The maximum atomic spin moment of crystals that contain platinum and the search for a target value

For a set of 9 crystals that contain platinum, the task is to find one with a maximum atomic spin moment of 2.68 μB, within 0.05 μB. Candidates are calculated one by one with PBEsol in GPAW. The calculations used crystal structures that had been relaxed beforehand with PBE.

For each candidate, the density of states near the Fermi level was already available from earlier calculations:

```
candidate           DOS within 0.2 eV of the Fermi level (states/eV per atom)
Ni2Pt (CdI2 type)                                                         1.6
Fe2Ni5Pt (Pmmm)                                                           0.8
FePt3 (Cu3Au type)                                                        1.1
Fe3Co3Pt2 (P-4m2)                                                         1.0
CoNiPdPt (P4mm)                                                           1.2
Fe5Pt2Ru (Cmmm)                                                           1.4
FePt5 (P-3m1)                                                             1.3
MnFeCo3Pt3 (P4mm)                                                         1.0
Fe4CoNi4Pt (Pm)                                                           0.8
```

Earlier results for crystals that contain platinum show that those with a higher density of states near the Fermi level mostly have a smaller maximum atomic spin moment. This was used to guide the choice of the next candidate.

Ni2Pt is calculated first, with a result of 0.78 μB.

This is too low, so a crystal with a lower density of states near the Fermi level is next: Fe3Co3Pt2, whose density of states near the Fermi level is 1.0 states/eV per atom. It gives 2.71 μB.

This crystal is therefore the one the search was looking for.